### Searching crystals that contain hafnium for a chosen transverse speed of sound

This example searches 14 crystals that contain hafnium for a transverse speed of sound of 1.9 km/s, within 0.1 km/s. Using SevenNet with SevenNet-0, we calculate the candidates one by one.

The table below gives the known mean atomic mass of each candidate.

```
candidate   structure  mean atomic mass (u)
HfMoN2          P-3m1                 75.61
HfZn4SiO8         I-4                 42.58
HfTa2Nb2C5        R3m                 78.63
HfTi3Mn4         Fmmm                 67.73
HfTa2Nb4N7       C2/m                 72.15
Zr2HfN3          P2/m                 67.16
Hf3TaW2N6         P-6                 97.35
BaSrHf2O6       Fm-3m                 67.79
HfTi2WC4         C2/m                 63.26
ZrHfCr2W2        Imm2                123.56
ZrHf2N2           R3m                 95.24
Hf3NbO8          Cmmm                 63.03
HfTiTaNbN4       P2/m                 69.53
ZrHfTi6N8        Amm2                 41.81
```

Since earlier results for crystals that contain hafnium show that a higher mean atomic mass mostly goes with a lower transverse speed of sound, we can use the mean atomic mass to guide the choice.

For the first candidate, BaSrHf2O6, the transverse speed of sound is 3.6 km/s. This is too high, so a crystal with a higher mean atomic mass comes next: ZrHfCr2W2, with 123.56 u. It gives 1.9 km/s. With this result the search ends: this crystal is the one that was looked for.